Which of the crystals that contain titanium has the wanted density

Out of 14 crystals that contain titanium, we want one whose density comes to 6.154 g/cm³, with a tolerance of 0.200 g/cm³. The density is computed with PET-MAD-S 1.6 in UPET, one candidate after another.

For every candidate, the mean atomic mass is known beforehand and listed here.

| candidate | structure | mean atomic mass (u) |
|---|---|---|
| Sr2HfTiO6 | Pmm2 | 50 |
| ZrTiNb2N4 | I-4m2 | 48 |
| HfTi3N4 | R-3m | 47 |
| Ti2GaN | P6_3/mmc | 45 |
| ZrTiTa2Si3Ge | Pm | 82 |
| TiAlCuW | F-43m | 81 |
| Ti2MoSi6 | C222 | 40 |
| ZrHfTi2O8 | C222 | 41 |
| Ti2MoSi2C5 | R3m | 31 |
| Ti2NbMoN4 | Cmmm | 43 |
| TiAlCN | R3m | 25 |
| KLaTi2O6 | P4/mmm | 37 |
| TiAl3N4 | P-43m | 23 |
| Zr2TiC3 | P-3m1 | 44 |

Among crystals that contain titanium, a higher mean atomic mass mostly goes with a higher density, according to earlier results. That helps us decide which candidate to try.

The first candidate is Ti2MoSi2C5, and its density comes out as 4.279 g/cm³. That is too low, so we move to a crystal with a higher mean atomic mass: Sr2HfTiO6, at 50 u. It gives 6.312 g/cm³. This is the crystal we were looking for, so the search stops here.